Which of 8 crystals that contain niobium has a density of 7.7 g/cm³, within 0.3 g/cm³? To answer this, candidates are calculated one after another using PBEsol in GPAW.

The mean atomic mass is already known for every candidate and is listed below.

| candidate | structure | mean atomic mass (u) |
|---|---|---|
| ZrNb3Si4 | Pm | 60.29 |
| TaNbW2Mo4 | R-3m | 128.17 |
| NbAl12 | Im-3 | 32.05 |
| Ta3Nb3B4C2 | P-3m1 | 74.07 |
| KNbS3 | R3m | 45.64 |
| TaNbP2 | Pmm2 | 83.95 |
| ZrHfTa3NbC6 | Cm | 81.46 |
| Nb2SnPbO6 | P4/mmm | 60.77 |

For crystals that contain niobium, previous results indicate that the density is mostly higher where the mean atomic mass is higher, and the search makes use of this.

First to be calculated is Ta3Nb3B4C2, with a density of 10.6 g/cm³.

Since the result is above the target, KNbS3 is chosen next for its lower mean atomic mass of 45.64 u. Its result is 3.3 g/cm³.

Drawing a straight line through the two latest results gives a mean atomic mass of about 62.78 u. Nb2SnPbO6, with 60.77 u, is the nearest of those remaining and gives 7.7 g/cm³.

This is the crystal that was sought, and the search ends here.